Selecting from crystals of four elements by formation energy

Among 9 crystals of four elements, I searched for one whose formation energy is -0.808 eV/atom to within 0.050 eV/atom. Each candidate was calculated separately with PBEsol in the unnamed plane-wave code. The mean nearest-neighbour distance of each candidate is known from earlier calculations and is listed below.

```
candidate           mean nearest-neighbour distance (Å)
Zn2AlAgSe4 (I-42m)                                2.436
ZrTiCo2P2 (P-4m2)                                 2.378
SrLaFe2O6 (R32)                                   2.036
Sr2MgIn3Ag2 (I4mm)                                3.047
Co3NiRuSi10 (Cm)                                  2.303
InSbAsP (Pmm2)                                    2.706
TiNbAlMo (F-43m)                                  2.750
Y2ScGaN4 (R3m)                                    2.285
ZrMo2CN2 (Imm2)                                   2.135
```

Earlier results for crystals of four elements show that those with a larger mean nearest-neighbour distance mostly have a higher formation energy. I use this to guide the choice.

1. Starting candidate: SrLaFe2O6, result -2.324 eV/atom.
2. The result is below the target. Next came InSbAsP, with a larger mean nearest-neighbour distance of 2.706 Å, which gave 0.000 eV/atom.
3. From a straight line through the last two results, the target lies at a mean nearest-neighbour distance of about 2.473 Å. The run for Zn2AlAgSe4, the nearest remaining candidate at 2.436 Å, gave -0.614 eV/atom.
4. By a linear estimate from the last two results, the target corresponds to a mean nearest-neighbour distance near 2.351 Å. The closest candidate left is ZrTiCo2P2, at 2.378 Å. It gave -1.058 eV/atom.

The search closes without a match. Judging by the guiding rule and what I have computed so far, the mean nearest-neighbour distance of the wanted crystal should be between 2.378 Å and 2.436 Å. Among the candidates I have not yet tried, none lies in this window. The nearest value I obtained was Zn2AlAgSe4's, at -0.614 eV/atom.